Using VASP with PBEsol, we calculate the net spin moment per atom of 13 films with (100) faces that contain ruthenium, one at a time, looking for a value of 0.27 μB within 0.05 μB. From previous calculations we already know the density of states near the Fermi level of each candidate. These values are collected in the following table.

| candidate | crystal structure | film | DOS within 0.2 eV of the Fermi level (states/eV per atom) |
|---|---|---|---|
| LaMnRuSi2(100) | I-4m2 | 8.1 Å | 0.627 |
| Co6Ru(100) | C2/m | 11.7 Å | 1.522 |
| Ru3W3Se2O10(100) | – | 10 Å, Se at the surface | 0.511 |
| Fe3NiRu(100) | – | 12 Å, Ru at the surface | 1.406 |
| CoRuSiGe(100) | P2_1 | 9.2 Å | 0.531 |
| CoRuSi2(100) | P2_1 | 9.1 Å | 0.481 |
| In7Tl2Ru3(100) | – | 10 Å, Tl at the surface | 0.741 |
| Ru3W3S2O10(100) | – | 10 Å, S at the surface | 0.379 |
| Th2Co3RuAs4(100) | – | 8 Å, Ru at the surface | 0.640 |
| Al4Co3Ni2Ru3(100) | P2/m | 12.1 Å | 1.006 |
| Co3Ru3Si3Ge2Sn(100) | – | 14 Å, Sn at the surface | 0.574 |
| CoRh2Ru(100) | – | 8 Å, Ru at the surface | 1.537 |
| TiRuO4(100) | Cmmm | 6.5 Å | 0.685 |

Among films with (100) faces that contain ruthenium, a higher density of states near the Fermi level has mostly gone with a larger net spin moment per atom in earlier results. This helps us decide which candidate to try. The search begins with Co3Ru3Si3Ge2Sn(100), for which the result is 0.07 μB. To bring the value up, we pick a crystal with a higher density of states near the Fermi level: In7Tl2Ru3(100), at 0.741 states/eV per atom. This gives 0.07 μB. This is too low, so the next candidate should have a higher density of states near the Fermi level: Al4Co3Ni2Ru3(100), with 1.006 states/eV per atom. It gives 0.24 μB. This is the crystal we were looking for, so the search stops here.